# Finding the biaxial strain in the (001) plane that gives TiO2 (Pnma) a chosen band gap

For TiO2 (Pnma), which biaxial strain in the (001) plane gives a band gap of 2.86 eV, within 0.06 eV? We answer this with calculations in Quantum ESPRESSO 7.5, using PBE. Only the settings -1.5, 0, +1.5 and +3 % are available for calculation.

A first calculation at +3 % yields 2.58 eV. With the first run already at an end of the range and its value too low, there was just one direction left to go. Moving that way to +1.5 % gave 2.67 eV. Drawing a straight line through the last two results, we expect the target at about -1.7 %. The nearest setting we can use is -1.5 %. It gives 3.07 eV. The last two points, joined by a straight line, reach the target at about +0.1 %. The closest available setting, 0 %, gives 2.98 eV. The search ends without a setting that fits. Between 0 % and +1.5 %, which sit next to each other among the available settings, the results bracket 2.86 eV but both miss the tolerance. The nearer one is 0 %, giving 2.98 eV, and a straight-line estimate places the target at about +0.6 %.